### The uniaxial strain along z that gives CdS (wurtzite) a chosen width of the top valence band

The target is a width of the top valence band of 1.66 eV for CdS (wurtzite), within 0.01 eV. The setting to vary is uniaxial strain along z. Each run uses PBE in the unnamed plane-wave code. The settings at which a calculation may be performed are restricted to -3, -2.4, -1.8, -1.2, -0.6 and 0 %.

A first calculation at 0 % gives 1.55 eV. The first value was too low. It came from a setting at the end of the range. Every other setting lies on the same side. We try -1.8 % and get 1.60 eV. The direction was right. The step was too short. So -2.4 % is next, and it gives 1.63 eV. A linear estimate puts the target near -3.00 %. The nearest setting available is -3 %. There the result is 1.66 eV. The target is 1.66 eV, and this is within the tolerance. We stop here.